The aim is to find the shear strain between [1-100] and [11-20] at which the minimum direct gap of ZrHfSe4 (P-3m1) reaches 1.178 eV, within 0.009 eV. Calculations with r2SCAN in VASP 6.6.1 answer this. The atomic positions and cell shapes were taken from a prior PBE+D3(BJ) relaxation. Only the settings 0, +1.2, +2.4 and +3.6 % were available for the runs.

We begin at 0 %. The result is 1.271 eV. Since the first setting lies at one end of the range, a result that is too high leaves only one side open. The search moves to +2.4 %. This run gives 1.179 eV. The result is within the tolerance. No further runs are needed.